At which biaxial strain in the (0001) plane does the maximum zone-centre phonon frequency without LO shift of Al2O3 (R-3c) reach 734 cm⁻¹, within 3 cm⁻¹? Answered by MACE-MPA-0+D3(BJ) calculations in MACE. Settings other than -2, -1, 0, +1 and +2 % cannot be run.

At 0 % the result is 748 cm⁻¹. Above target, direction unknown. Second run at +1 %: 734 cm⁻¹. This is within tolerance, and the search ends after two runs.